The target is a volume per atom of 32.79 Å³ for BaZrSb6 (C2/m), within 0.08 Å³. The corresponding biaxial strain in the (001) plane is located by a sequence of PET-MAD-S 1.6 calculations in UPET 0.3.1. The set of settings at which runs are possible is limited to -2.4, -1.2, 0, +1.2 and +2.4 %.

A first calculation at -2.4 % gives 31.09 Å³. The current value is too low. It is known that stretching a crystal usually gives it more volume. The search therefore moves to 0 %, which yields 31.90 Å³. A linear estimate from the last two runs gives about +2.6 %. Since +2.4 % is the nearest available setting, it is used next, yielding 32.77 Å³. The result is within the tolerance, so the search is complete after three runs.

The following table collects all runs described above, in chronological order.

| strain (%) | volume per atom (Å³) |
|---|---|
| -2.4 | 31.09 |
| 0 | 31.90 |
| 2.4 | 32.77 |